### Which share of S replaced by Se gives MoS2 (single layer) the mean nearest-neighbour distance we want?

At which share of S replaced by Se does the mean nearest-neighbour distance of MoS2 (single layer) reach 2.546 Å, within 0.007 Å? I answer this with SevenNet-l3i5 calculations in SevenNet. Runs are available at 0, 25, 50, 75 and 100 % and at no other setting.

At 25 %, the first result is 2.438 Å. I am below the target and do not yet know in which direction to go. At 50 % I get 2.465 Å. I keep going the same way, to 75 %, since the last step was right but too short. It yields 2.485 Å. I moved in the right direction but fell short, so the next run is at 100 %, further on. It gives 2.547 Å. That is within the tolerance, which ends the search.